The study searches 15 titanium vacancies for one with a defect formation energy of 15.8 eV, within 0.5 eV. We compute the defect formation energy for one candidate after another, using PBEsol in the unnamed plane-wave code. Earlier calculations give the outward shift of the neighbours of each candidate, as the table lists.

```
candidate  crystal structure                                                               defect  mean outward shift of neighbours (Å)
ZrTiSi4                 Amm2                                         Ti vacancy, cell of 29 atoms                                 -0.09
HfTi7N4                 Amm2                           Ti vacancy (site 3 of 4), cell of 23 atoms                                  0.03
HfTi3O8                 Immm                           Ti vacancy (site 1 of 2), cell of 35 atoms                                  0.31
Hf2Ti3CN4               R-3m                           Ti vacancy (site 2 of 2), cell of 39 atoms                                  0.08
LaTiGe2                 Cmcm                                         Ti vacancy, cell of 31 atoms                                 -0.04
ZrTi5N6                 C2/m                           Ti vacancy (site 2 of 3), cell of 35 atoms                                  0.07
TiCdNi                 P-62m                                         Ti vacancy, cell of 26 atoms                                 -0.01
KLaTi2O6                Amm2                                         Ti vacancy, cell of 39 atoms                                  0.11
Ti2Si3Ge                C222                           Ti vacancy (site 3 of 3), cell of 23 atoms                                 -0.05
Ti4Al2WC3                R3m                           Ti vacancy (site 1 of 4), cell of 39 atoms                                  0.03
TiO2                    Imma  Ti vacancy, +3% biaxial strain in the (100) plane, cell of 29 atoms                                  0.23
Ti3Se4                P6_3/m                                         Ti vacancy, cell of 27 atoms                                 -0.03
ZrHfTi2O8               C222                                         Ti vacancy, cell of 35 atoms                                 -0.07
Ba2ZrTiO6               Pmm2                                         Ti vacancy, cell of 39 atoms                                  0.20
HfTi4N4                 I4/m                                         Ti vacancy, cell of 35 atoms                                  0.05
```

Among titanium vacancies, a larger outward shift of the neighbours mostly goes with a higher defect formation energy, according to earlier results. The search uses this to pick the next candidate. The Ti vacancy in TiCdNi comes first and gives 2.1 eV. Since the value lies below the target, we choose a larger outward shift of the neighbours and calculate the Ti vacancy in TiO2 (0.23 Å), which gives 15.6 eV. This crystal meets 15.8 eV, and the search concludes.